We look for a crystal with a band gap of 6.4 eV within 0.2 eV among 11 crystals with the wurtzite structure. Each candidate gets its own HSEsol calculation in VASP. All structures were relaxed with PBEsol before these calculations. The table below lists the known mean atomic mass of each candidate.

| candidate | mean atomic mass (u) |
|---|---|
| SiC | 20.0 |
| TaAs | 127.9 |
| BN | 12.4 |
| MgO | 20.2 |
| SnC | 65.4 |
| AlP | 29.0 |
| AgCl | 71.7 |
| AlAs | 51.0 |
| HgSe | 139.8 |
| CuH | 32.3 |
| SiSn | 73.4 |

Earlier results for crystals with the wurtzite structure show that those with a higher mean atomic mass mostly have a smaller band gap. We use this to guide the choice.

1. We start with AlAs, which gives 2.4 eV.
2. We need a lower mean atomic mass and take BN, with 12.4 u. It returns 6.4 eV.

This meets the target 6.4 eV, so this crystal is the one we look for. The search ends after two runs.